Goal for TiN (rock salt): find the strain along [001] under uniaxial stress at which its density reaches 5.57 g/cm³, within 0.01 g/cm³. We calculate this with PBEsol in VASP. The available settings are limited to -2, -1, 0, +1 and +2 %, and the answer must be sought among these.

At 0 % the first run comes out at 5.52 g/cm³. -2 % is the next setting to try, since the current value is too low and stretching a crystal usually lowers its density. It comes out at 5.60 g/cm³.

From a straight line through the two latest results, the target should be near -1.3 %. At -1 %, the closest option, the result is 5.56 g/cm³. That matches 5.57 g/cm³ within the tolerance. Search finished.

For the record, every run described so far is listed below in the order it was done.

| strain (%) | density (g/cm³) |
|---|---|
| 0 | 5.52 |
| -2 | 5.60 |
| -1 | 5.56 |